The task was to find, among 13 crystals that contain titanium, one whose maximum zone-centre phonon frequency without LO shift was 827.75 cm⁻¹ within 10.00 cm⁻¹. Candidates were calculated one at a time with rigid-ion Morse in LAMMPS. The table below lists the mean nearest-neighbour distance of each candidate from earlier calculations.

```
candidate,structure,mean nearest-neighbour distance (Å)
Sr3TiSnO7,I4mm,2.1343
Ti2SnO6,C222,1.7941
Zr2TiO6,Immm,2.1650
Mg2ZrTiO6,Fm-3m,2.1067
TiO2,P3_221,1.7803
Ti2MnZnO6,R3,1.9362
Ba3Ti2SnO9,Cmmm,2.1626
TiNi4SiO8,F-43m,1.8105
Sr2TiSnO6,P4/mmm,2.1369
Ca3ZrTi2O9,P4/mmm,2.1014
Ba4TiSnO8,C2/m,2.2073
SrTiAl2O6,R32,1.8787
Ti2Sn3O10,Cmmm,1.9824
```

The choice was guided by earlier results for crystals that contain titanium: a larger mean nearest-neighbour distance mostly went with a lower maximum zone-centre phonon frequency without LO shift.

For the first candidate, Ti2MnZnO6, the maximum zone-centre phonon frequency without LO shift came out as 789.79 cm⁻¹. This was too low, so the next candidate had a smaller mean nearest-neighbour distance: TiNi4SiO8, at 1.8105 Å. It gave 880.85 cm⁻¹. A linear estimate from the last two results gave a mean nearest-neighbour distance of about 1.8838 Å. The closest remaining candidate was SrTiAl2O6 (1.8787 Å), which gave 868.02 cm⁻¹. The results from three runs and the search rule narrowed the mean nearest-neighbour distance of the wanted crystal to between 1.8787 Å and 1.9362 Å. No untried candidate fell inside those bounds, so the search ended without a find. The closest value obtained was 789.79 cm⁻¹, for Ti2MnZnO6.